# The pressure at which La2CoNi (R3m) reaches a target lattice parameter a

Runs with PBE in VASP are used to find the pressure at which La2CoNi (R3m) has a lattice parameter a of 4.0350 Å, to within 0.0040 Å. Calculations are available only at the following settings: 0, 2, 4 and 6 GPa.

The first setting tried is 4 GPa, and the value there is 3.9781 Å.

As the result to date is too low, and because pressure usually shortens the lattice parameters, the search moves to 2 GPa. This gives 3.9998 Å.

On a straight line through the two latest runs, the target falls at about -1.2 GPa. At 0 GPa, the nearest setting, the value is 4.0327 Å.

As this falls within the tolerance, the search is complete.